Screening crystals that contain sulfur for a given band gap

The aim here is to find, among 12 crystals that contain sulfur, one with a band gap of 3.747 eV to within 0.090 eV. Each candidate is calculated in turn using HSE06@PBE in GPAW. The geometries were taken from an earlier relaxation carried out with PBEsol. We already know the mean atomic mass of each candidate, collected in the table below.

```
candidate          mean atomic mass (u)
NbAg3TeS3 (R3m)                   80.04
Cd3TeSeS (Cm)                     95.98
CsRbPt3S4 (Fmm2)                 103.54
LiInS2 (R3m)                      46.47
Cd3Te2S (Imm2)                   104.08
BaZrS3 (Pnma)                     64.95
GePbTeS (R3m)                    109.87
TeSO6 (R-3)                       31.96
ZnS (zinc blende)                 48.72
Zn6Te2SeS3 (Pmm2)                 68.55
LiZnPS4 (I-4)                     33.08
LaYAl2S6 (R32)                    47.41
```

Earlier work on crystals that contain sulfur suggests a helpful rule for them: where the mean atomic mass is higher, the band gap is mostly smaller. This guides the choice. The search opens with NbAg3TeS3, and its band gap is 2.494 eV. The value falls short, so we move to LiZnPS4, with a lower mean atomic mass of 33.08 u, and obtain 3.796 eV. That settles it: this is the crystal the search set out to find.